We have 11 crystals of two elements and want the one whose maximum zone-centre phonon frequency without LO shift is 125 cm⁻¹, give or take 7 cm⁻¹. Each candidate is calculated separately with PET-OMat-S in UPET. Here are the candidates with their mean atomic mass, which is known beforehand.

| candidate | mean atomic mass (u) |
|---|---|
| Hf7V (P-6m2) | 162.55 |
| Ti3Sn (Fm-3m) | 65.58 |
| Fe2Pd (P-3m1) | 72.70 |
| V3Si (Pm-3n) | 45.23 |
| Fe3Co2 (Fmmm) | 57.08 |
| ZrOs (CsCl type) | 140.73 |
| CuW (P4/nmm) | 123.69 |
| Hg2Bi (cubic Laves) | 203.39 |
| PtS (P4_2/mmc) | 113.57 |
| Co2Rh (CdI2 type) | 73.59 |
| Ge7Sn5 (P3) | 91.83 |

Earlier results for crystals of two elements show that those with a higher mean atomic mass mostly have a lower maximum zone-centre phonon frequency without LO shift. That is a useful guide when choosing the next candidate.

The first candidate is ZrOs, and its maximum zone-centre phonon frequency without LO shift comes out at 171 cm⁻¹. That is too high, so the next candidate should have a higher mean atomic mass: Hf7V, with 162.55 u. It gives 221 cm⁻¹. With Hf7V the value went the wrong way, which shows that the mean atomic mass is not the only factor. We are above the target, so I chose Hg2Bi, which has a higher mean atomic mass (203.39 u). The calculation gives 129 cm⁻¹. So this crystal is the one, found after three runs.